The question here is which of 13 crystals of four elements has a density of 6.193 g/cm³, within 0.200 g/cm³. We calculate the density one candidate at a time with PBE+D3(BJ) in VASP.

We don't have to calculate the mean atomic mass. It is already known for all candidates:

```json
[
  {"candidate": "ZrSn3Te2Se6 (Pm)", "mean atomic mass (u)": 98},
  {"candidate": "Sc4Te4SeS (C2/m)", "mean atomic mass (u)": 80},
  {"candidate": "AlGa4In3S8 (P3m1)", "mean atomic mass (u)": 57},
  {"candidate": "ZrHfTaSe6 (Cm)", "mean atomic mass (u)": 103},
  {"candidate": "Bi3SbTe3S3 (Pm)", "mean atomic mass (u)": 123},
  {"candidate": "ZrWTe2S2 (Pm)", "mean atomic mass (u)": 99},
  {"candidate": "ZrHf2Se2S4 (Cm)", "mean atomic mass (u)": 82},
  {"candidate": "Al4TeSe2S (P3m1)", "mean atomic mass (u)": 53},
  {"candidate": "YAgNF (P3m1)", "mean atomic mass (u)": 57},
  {"candidate": "ZrTaTeS3 (P3m1)", "mean atomic mass (u)": 83},
  {"candidate": "MgCrPCl (R3m)", "mean atomic mass (u)": 36},
  {"candidate": "NbReMo2Se8 (Imm2)", "mean atomic mass (u)": 92},
  {"candidate": "TaW3SeS7 (P3m1)", "mean atomic mass (u)": 86}
]
```

For crystals of four elements, earlier results suggest that a higher mean atomic mass mostly goes with a higher density. That tells us which candidate to try. Starting with NbReMo2Se8, the density is 7.666 g/cm³. Too high. Sc4Te4SeS, whose mean atomic mass is 80 u, is lower in mean atomic mass and gives 5.306 g/cm³. A straight line through the two latest results crosses the target at a mean atomic mass of about 85 u. So we pick TaW3SeS7, with 86 u, and get 7.948 g/cm³. The linear estimate from the last two results is a mean atomic mass of about 82 u. We take ZrHf2Se2S4 (82 u), the closest one left, and get 6.010 g/cm³. That matches the target of 6.193 g/cm³, and we can stop after four runs.